The task: find the strain along [0001] under uniaxial stress at which GaBP2 (P3m1) has a minimum direct gap of 1.87 eV, to within 0.01 eV. Each run is an HSE06@PBE calculation in GPAW. All structures had first been relaxed with a separate method, PBE. The choice is limited to -2, -1, 0, +1 and +2 %, the only settings at which runs can be made.

Start with 0 %: the result is 1.76 eV.

That is too low, and one run does not show which way to go, so we try -1 %. It gives 1.70 eV.

Draw a straight line through the last two results: it hits the target near +1.8 %. The nearest setting we can use is +2 %, and it gives 1.87 eV.

That is close enough to the target of 1.87 eV, and we are done after three runs.